Selecting one of the crystals of four elements by its formation energy

Among 11 crystals of four elements, one was sought whose formation energy came to −0.948 eV/atom, to within 0.070 eV/atom. The candidates were calculated one by one with PBE, using VASP.

The mean nearest-neighbour distance of each candidate was known from earlier calculations and is listed in the following table.

<table>
<tr><th>candidate</th><th>structure</th><th>mean nearest-neighbour distance (Å)</th></tr>
<tr><td>YScAlN3</td><td>P2_1</td><td>1.9987</td></tr>
<tr><td>Sc2Ga3InN6</td><td>Cm</td><td>2.0382</td></tr>
<tr><td>Sc2InBN4</td><td>P2/m</td><td>1.7681</td></tr>
<tr><td>ZrTiInN</td><td>P-6m2</td><td>2.3967</td></tr>
<tr><td>Ba2ZnBiSb</td><td>Ima2</td><td>3.0698</td></tr>
<tr><td>LiInTeSe</td><td>P3m1</td><td>2.8784</td></tr>
<tr><td>Li6WSiO8</td><td>Pm</td><td>1.7969</td></tr>
<tr><td>LuScIn2O6</td><td>P-3m1</td><td>2.1423</td></tr>
<tr><td>NbCu2SbO6</td><td>R-3</td><td>2.0011</td></tr>
<tr><td>Hf2MoCN2</td><td>P-3m1</td><td>2.2437</td></tr>
<tr><td>NbSi2Ge4Pb</td><td>Pm</td><td>2.5221</td></tr>
</table>

Earlier results for crystals of four elements had shown that those with a larger mean nearest-neighbour distance mostly had a higher formation energy, and this guided the choice.

The search began with YScAlN3, which gave −1.521 eV/atom.

This was too low, so a crystal with a larger mean nearest-neighbour distance was taken next: Hf2MoCN2, whose mean nearest-neighbour distance was 2.2437 Å. It gave −0.993 eV/atom.

The crystal examined last was accordingly the one being looked for.